The task here is to find the biaxial strain in the (001) plane at which the in-plane stress of Si5GeSnC5 (Pm) comes to −7.63 GPa, within 0.70 GPa. We answer it by calculation with PET-MAD-S 1.6 in UPET. Only a discrete set of settings can be examined here, namely -2, -1, +1 and +2 %.

We begin at +2 % and obtain 6.91 GPa.

The value so far is too high. Since more stretching needs more tensile stress, the next setting lies on the side that corrects this, and it is −1 %. It gives −3.84 GPa.

By a linear estimate from the two latest runs the target lies at about −2.1 %, so the next run is made at −2 %, the nearest setting available. It gives −7.86 GPa.

This is close enough to the target, and no further run is needed.